The task is to pick out, among 8 crystals that contain molybdenum, one with a formation energy of -0.570 eV/atom, within 0.020 eV/atom. Each candidate is calculated in turn with PBE in GPAW 26.7.0.

Each candidate's volume per atom has been calculated before, and those values are collected below.

```
candidate       structure  volume per atom (Å³)
ReW6Mo               Pmmm                 16.16
TaMo2CN2             Amm2                 10.50
VMo2Si6              Fmmm                 13.41
V2Mo8Si3Ge3            C2                 14.51
IrMoSi       half-Heusler                 16.71
TaNbMnMo3             R3m                 16.26
VW2Mo3C6             P3m1                 10.27
ScNbVMo                Pm                 17.07
```

Earlier results for crystals that contain molybdenum offer a useful guide: among them, a larger volume per atom mostly goes with a higher formation energy. That pattern shapes the choice of which candidate to try.

1. The search starts with TaNbMnMo3, which gives 0.024 eV/atom.
2. Since the value is above the target, the search moves to a crystal with a smaller volume per atom, namely TaMo2CN2 (10.50 Å³), which gives -0.570 eV/atom.

This is within the tolerance of the target value, so this crystal is the answer.